Among 12 crystals of space group P4/mmm, the task is to find one with a maximum zone-centre phonon frequency without LO shift of 779.38 cm⁻¹, within 20.00 cm⁻¹. Candidates were run with MACE-MPA-0 in MACE 0.3.16, one by one.

The mean atomic mass of every candidate is already known and is listed below.

```
candidate   mean atomic mass (u)
AlFeCo2                    50.17
BaNb2PbO6                  62.63
WGeO4                      53.41
KLaTi2O6                   36.97
Mg2Cd2SO3                  44.19
MnCo2Ni2W5                120.94
Gd4BiSbC4                 100.78
NaPb                      115.09
Fe2Ni3Pt                   80.47
Al4CoPtRh2                 70.97
HfTi2Pb3O9                 69.32
Y3Zn2Au                    99.07
```

Among crystals of space group P4/mmm, a higher mean atomic mass has mostly gone with a lower maximum zone-centre phonon frequency without LO shift in earlier results, and the search uses this.

The first candidate is Gd4BiSbC4, whose maximum zone-centre phonon frequency without LO shift comes out at 511.19 cm⁻¹. Below the target, so the search turns to a lower mean atomic mass. For HfTi2Pb3O9, with a mean atomic mass of 69.32 u, the result is 766.72 cm⁻¹. That settles it: HfTi2Pb3O9 gives 766.72 cm⁻¹, close enough to 779.38 cm⁻¹, after two runs.